### Screening crystals that contain calcium for a target Debye temperature

The aim is to find which of 12 crystals that contain calcium has a Debye temperature of 453.9 K, within 20.0 K. The Debye temperature is calculated with SevenNet-l3i5 in SevenNet 0.13.0, one candidate at a time.

For all candidates, the mean atomic mass is known in advance, as shown below.

<table>
<tr><th>candidate</th><th>structure</th><th>mean atomic mass (u)</th></tr>
<tr><td>CaSn2Pb</td><td>P4/mmm</td><td>121.2</td></tr>
<tr><td>SrCaSn2O6</td><td>Fm-3m</td><td>46.1</td></tr>
<tr><td>CaAl2C2</td><td>P-3m1</td><td>23.6</td></tr>
<tr><td>Ca2TiTeO6</td><td>C2/m</td><td>35.2</td></tr>
<tr><td>CaZrNi2Sb2</td><td>R3m</td><td>82.0</td></tr>
<tr><td>CaLaPd4As4</td><td>C2/m</td><td>90.4</td></tr>
<tr><td>Ca2HfRuO6</td><td>C2/m</td><td>45.6</td></tr>
<tr><td>Ca2TiRuO6</td><td>P4/mmm</td><td>32.5</td></tr>
<tr><td>Ca2ZnCdSe4</td><td>P4/mmm</td><td>71.7</td></tr>
<tr><td>CaLaAlO4</td><td>I4mm</td><td>38.6</td></tr>
<tr><td>SrCa3</td><td>Cu3Au type</td><td>52.0</td></tr>
<tr><td>CaHf2O5</td><td>Cmcm</td><td>59.6</td></tr>
</table>

Previous work on crystals that contain calcium indicates that a higher mean atomic mass usually accompanies a lower Debye temperature. This relation helps decide which candidate to try next. We begin with SrCa3, for which the calculation gives 173.4 K. The value is below the target. The next candidate therefore has a lower mean atomic mass: CaAl2C2, at 23.6 u, gives 765.1 K. A straight line through the last two results puts the target at a mean atomic mass of about 38.5 u. Of the crystals left, CaLaAlO4 comes nearest (38.6 u), and it gives 543.1 K. Joining the last two results with a straight line points to a mean atomic mass of about 44.6 u. Among those still untried, Ca2HfRuO6 (45.6 u) is nearest, and its result is 458.9 K. This is the crystal the search was looking for, so no further candidates need to be checked.